We looked for the biaxial strain in the (0001) plane that brings the mean nearest-neighbour distance of Co3Pt2 (P-3m1) to 2.563 Å (tolerance 0.001 Å), calculating with SOGGA11 in VASP 6.6.1. Only -1.5, -0.75, 0, +0.75 and +1.5 % can be used as settings for the runs.

A first calculation at 0 % yields 2.559 Å. Because stretching a crystal usually moves its atoms apart, a result that is too low calls for a move towards +1.5 %. That run gives 2.566 Å.

Drawing a straight line through the last two results suggests about +0.86 %. The nearest setting we can use is +0.75 %, giving 2.562 Å. That is within the tolerance of the target, so the search stops here.